The aim is to find the pressure at which the mean nearest-neighbour distance of SrHfP2 (R-3m) reaches 2.6964 Å, to within 0.0009 Å. This is determined from calculations with LDA in VASP 6.6.1. The settings open to calculation are limited to 0, 0.5, 1, 1.5 and 2 GPa.

The first run, at 0 GPa, gives 2.7050 Å. At this stage the result is too high. It is known that pressure usually brings the atoms closer together, so the search moved to 1 GPa, which gave 2.6961 Å. This meets the target within the tolerance, so the search is complete after two runs. An interpolation between the runs puts the point of exactly 2.6964 Å at roughly 0.966 GPa.